### ZnSnO3 (R-3): the thickness of a film with (0001) faces that gives a chosen mean nearest-neighbour distance

The mean nearest-neighbour distance of ZnSnO3 (R-3) is to be brought to 2.028 Å, within 0.004 Å, by choosing the thickness of a film with (0001) faces. The calculations use UPET with PET-OMat-S. Calculations can be done at 4.8, 9.5, 14.3 and 19.1 Å and at no other setting.

The search begins at 14.3 Å, with a result of 2.021 Å.

The result falls short of the target, and a single run gives no direction. A second run at 19.1 Å yields 2.030 Å.

With this value the target of 2.028 Å is met, and no further run is needed.